Which of these 13 sheets that contain selenium reaches an electron affinity of 5.556 eV, within 0.070 eV? Candidates are calculated singly with r2SCAN+D3(BJ) in GPAW.

Below, band gap for each candidate, taken from earlier calculations.

| candidate | form | band gap (eV) |
|---|---|---|
| ZrHfSe3S | single layer | 0.88 |
| Ga2In4TeSe5 | single layer | 1.52 |
| ZrSe3 | single layer | 0.87 |
| Bi2Sb4Te3Se6 | 2 layers | 0.81 |
| GaIn5Se4S2 | 2 layers | 1.53 |
| GaIn2Se3 | single layer | 2.16 |
| Mo2TeSe2S | 2 layers | 1.33 |
| WMo2Se6 | single layer | 1.58 |
| HfSn2Se5S | single layer | 0.74 |
| TiSn2Se6 | 2 layers | 0.28 |
| GeSnSe2S2 | 2 layers | 0.45 |
| W2TeSe3 | 2 layers | 1.36 |
| Sb2TeSe2 | parallel, Se over Te | 0.74 |

For sheets that contain selenium, earlier results show that those with a larger band gap mostly have a smaller electron affinity, so the choice follows band gap.

First, GaIn2Se3. Its electron affinity comes out as 4.010 eV.

To bring the value up, we choose a smaller band gap. ZrHfSe3S has 0.88 eV and gives 5.175 eV.

A linear estimate places the target at about 0.46 eV in band gap. Of the remaining crystals, GeSnSe2S2 (0.45 eV) is nearest. Result: 5.634 eV.

To bring the value down, we choose a larger band gap. HfSn2Se5S has 0.74 eV and gives 5.533 eV.

This is the crystal sought, found after four runs.